Using PBEsol in ABINIT, I calculated the density of states near the Fermi level for one candidate at a time, to find which of 10 crystals of space group R3m reaches 0.43 states/eV per atom within 0.01 states/eV per atom. The table below lists the volume per atom of each candidate, as known from earlier calculations.

| candidate | volume per atom (Å³) |
|---|---|
| SiGePbC | 17.82 |
| ZrVCN | 10.39 |
| Al2CuAg | 14.94 |
| GaBAsP | 16.74 |
| SrZrAg2Sn2 | 24.87 |
| GaSbP2 | 25.28 |
| AlBSb2 | 23.33 |
| ZrHf2N2 | 13.80 |
| AlB3As2P2 | 14.30 |
| TaSiC2 | 12.15 |

To choose the next candidate, I relied on earlier results for crystals of space group R3m: those with a larger volume per atom mostly show a lower density of states near the Fermi level. Starting with AlB3As2P2, I obtained a density of states near the Fermi level of 0.20 states/eV per atom. This value is too low. A smaller volume per atom was called for, so I chose ZrVCN, at 10.39 Å³, which gave 0.44 states/eV per atom. This is the crystal sought. The search took two runs in total.